Choice of share of Si replaced by Sn for a target shear modulus in SiC (zinc blende)

We look for the share of Si replaced by Sn at which SiC (zinc blende) has a shear modulus of 100.2 GPa, within 5.0 GPa. The runs use PBEsol in VASP. Admissible settings: 0, 25, 50, 75 and 100 %. No intermediate values can be computed.

The search begins at 50 %, where the value is 122.2 GPa. Since the value exceeds the target and one run gives no direction, the next run is at 25 %. The result is 147.7 GPa.

From the last two runs, a straight line puts the target near 72 %. Taking the closest setting, 75 %, gives 101.9 GPa. The tolerance is met, so no further run is needed.